## Screening of crystals of space group Pnma for a target mean nearest-neighbour distance

We searched 10 crystals of space group Pnma for a crystal whose mean nearest-neighbour distance equals 1.823 Å to within 0.030 Å, calculating one candidate at a time with r2SCAN in the unnamed plane-wave code. The mean atomic mass was already known for every candidate and is listed below.

```
candidate  mean atomic mass (u)
AgSbS                     87.23
Y2O3                      45.16
Ag2HIO                    71.93
YCuS2                     54.14
MgSiO3                    20.08
Y3NbO7                    42.87
BaZrS3                    64.95
SnSO5                     32.97
Ba2SnO4                   65.34
RuGe                      86.85
```

Among crystals of space group Pnma, earlier results showed that the mean nearest-neighbour distance was mostly larger where the mean atomic mass was higher, and candidates were chosen accordingly. The initial candidate, BaZrS3, gave a mean nearest-neighbour distance of 2.659 Å. The value was above the target. A crystal with a lower mean atomic mass, MgSiO3 at 20.08 u, was calculated next and yielded 1.834 Å. This matched the target of 1.823 Å within the tolerance, so this crystal was the one being looked for.